## Searching crystals that contain germanium for a chosen minimum direct gap

Which of 10 crystals that contain germanium has a minimum direct gap of 1.415 eV, within 0.200 eV? We calculate the minimum direct gap of one candidate at a time with G0W0@HSE06 in VASP. Before these calculations, r2SCAN relaxes the crystal structures.

We already know the mean atomic mass for all candidates. Here are the values.

| candidate | structure | mean atomic mass (u) |
|---|---|---|
| In2CdGeP4 | I-42m | 67 |
| ZrHf2GeO8 | C2/m | 54 |
| Mg2GeSnO6 | R3 | 34 |
| SiGe | P6_3mc | 50 |
| ZnGa2GeN4 | I-42m | 42 |
| SiGe | P-3m1 | 50 |
| ZnGeO3 | R-3 | 37 |
| Ge2PN3 | P2_1 | 36 |
| SiGe | Pmma | 50 |
| Zr2SiGeO8 | I-4m2 | 34 |

Earlier data on crystals that contain germanium suggest that the mean atomic mass and the minimum direct gap move apart: a higher mean atomic mass mostly comes with a smaller minimum direct gap. The choice of candidates follows this.

The first candidate is Mg2GeSnO6, and its minimum direct gap comes out at 6.311 eV.

Since the value lies above the target, we choose SiGe (P6_3mc) for its higher mean atomic mass, 50 u. Its result is 1.612 eV.

The result meets the target of 1.415 eV, so this crystal is the answer.